**Finding the pressure at which Ru (hcp) reaches a target lattice parameter a**

At what pressure does Ru (hcp) reach a lattice parameter a of 2.701 Å, within 0.001 Å? Calculations with EAM in LAMMPS can answer that, as follows. The set of settings is fixed at 0, 1.5, 3 and 4.5 GPa, and runs outside that set are not possible.

The first calculation is at 0 GPa and yields 2.705 Å. Here it helps to recall that pressure usually shortens the lattice parameters. The value is currently too high, so the next run uses 1.5 GPa and gives 2.701 Å. That is within tolerance of the target, so the search stops here.